Here the mean nearest-neighbour distance of AlBN2 (P3m1) should come out at 1.621 Å, within 0.001 Å. The unknown is the biaxial strain in the (0001) plane. We search for it with WC runs in Quantum ESPRESSO. Bear in mind that the runs are limited to -3.6, -2.4, -1.2 and 0 %.

The first run is at 0 %. It gives 1.642 Å. The current value is too high. It is known that stretching a crystal usually moves its atoms apart. This points towards -2.4 %, which gives 1.628 Å.

On a straight line through the last two results, the target lies at about -3.6 %. At -3.6 %, the nearest available setting, we get 1.621 Å. This meets the target of 1.621 Å. We stop here.